We wish to determine the biaxial strain in the (001) plane for which ZnGeN2 (Pna2_1) has a band gap of 3.590 eV, allowing a tolerance of 0.005 eV. Each trial is a calculation with PBE0@PBE, carried out in GPAW 26.7.0. All structures entered the calculations in the form obtained from an earlier relaxation with PBE. Only the settings -0.5, 0, +0.5 and +1 % may be used for runs. Intermediate values are not accessible.

Starting at 0 %, we obtain 3.618 eV. Because the value is too high and its dependence on the setting is not yet known, a second run follows at -0.5 %. It gives 3.646 eV. Drawing a straight line through the two most recent points, we expect the target at roughly +0.50 %. The closest setting we can use is +0.5 %. It gives 3.587 eV. The result is within the tolerance, so the target of 3.590 eV is met and no further runs are needed.